Calculations with PBEsol in VASP 6.6.1 are used to find at which biaxial strain in the (001) plane the density of W3MoO12 (P4) comes to 6.552 g/cm³, within 0.020 g/cm³. Runs could be performed at -2, -1, 0, +1 and +2 % and at no other settings.

At 0 %, the first run yields 6.443 g/cm³. Here the value was too low, and stretching a crystal usually lowers its density. The next setting chosen on that basis was -2 %, giving 6.659 g/cm³. The last two runs, joined by a straight line, point to about -1.0 %. The closest available setting, -1 %, gives 6.551 g/cm³. The result falls within the tolerance, which concluded the search.